A search is made among 10 crystals that contain nitrogen for a density of 3.06 g/cm³, within 0.20 g/cm³. One candidate at a time is calculated, with GFN1-xTB in tblite. Known in advance for all candidates is the mean atomic mass, given in the following table.

```json
[
  {"candidate": "B2PN (Pmc2_1)", "mean atomic mass (u)": 16.7},
  {"candidate": "AlB4P2N3 (Cm)", "mean atomic mass (u)": 17.4},
  {"candidate": "Ti3CN2 (I4/mmm)", "mean atomic mass (u)": 30.6},
  {"candidate": "In3BN4 (P3m1)", "mean atomic mass (u)": 51.4},
  {"candidate": "Al4Ga4As5PN2 (Cm)", "mean atomic mass (u)": 51.3},
  {"candidate": "B4AsN3 (Pmm2)", "mean atomic mass (u)": 20.0},
  {"candidate": "HfTi3C2N2 (Pmmm)", "mean atomic mass (u)": 46.8},
  {"candidate": "Al4As3N (Pmm2)", "mean atomic mass (u)": 43.3},
  {"candidate": "AlB3AsN3 (Cm)", "mean atomic mass (u)": 22.0},
  {"candidate": "YGa6InN8 (C2/m)", "mean atomic mass (u)": 45.9}
]
```

The choice was guided by earlier results for crystals that contain nitrogen: where the mean atomic mass is higher, the density is mostly higher as well.

The search starts with Ti3CN2, for which a density of 5.40 g/cm³ is obtained. Above target, so the next candidate has a lower mean atomic mass: B2PN at 16.7 u, giving 3.14 g/cm³. This crystal matches the target, so the search is stopped. Total: two runs.